Let's find which of 11 crystals of four elements reaches a mean nearest-neighbour distance of 2.58 Å, within 0.02 Å. The mean nearest-neighbour distance of each candidate comes from SevenNet-l3i5 in SevenNet 0.13.0, one at a time. The mean atomic mass of every candidate is known in advance, so here it is.

```json
[
  {"candidate": "La8SeS7O4", "structure": "Pm", "mean atomic mass (u)": 73.9},
  {"candidate": "CsLiMoO4", "structure": "F-43m", "mean atomic mass (u)": 42.8},
  {"candidate": "ZrHfPb2O6", "structure": "I4mm", "mean atomic mass (u)": 78.0},
  {"candidate": "SrCaTi2O6", "structure": "Cmmm", "mean atomic mass (u)": 31.9},
  {"candidate": "MnCoNiPt", "structure": "Pmmm", "mean atomic mass (u)": 91.9},
  {"candidate": "GaPb2SbO6", "structure": "P4/mmm", "mean atomic mass (u)": 70.2},
  {"candidate": "AlGaIn2N4", "structure": "P-4m2", "mean atomic mass (u)": 47.8},
  {"candidate": "LiSbSO", "structure": "R3m", "mean atomic mass (u)": 44.2},
  {"candidate": "TiPbSO2", "structure": "P4/mmm", "mean atomic mass (u)": 63.8},
  {"candidate": "ScAlInN3", "structure": "C2/m", "mean atomic mass (u)": 38.1},
  {"candidate": "Ca2ZrSnO6", "structure": "P4/mmm", "mean atomic mass (u)": 38.6}
]
```

Among crystals of four elements, a higher mean atomic mass has mostly gone with a larger mean nearest-neighbour distance in earlier results, so we can use the mean atomic mass as a guide. For the first run we take ScAlInN3 and get 2.07 Å. Too low. We go to a higher mean atomic mass and take MnCoNiPt, whose mean atomic mass is 91.9 u. That gives 2.59 Å. So this crystal is the match, and the search ends after two runs.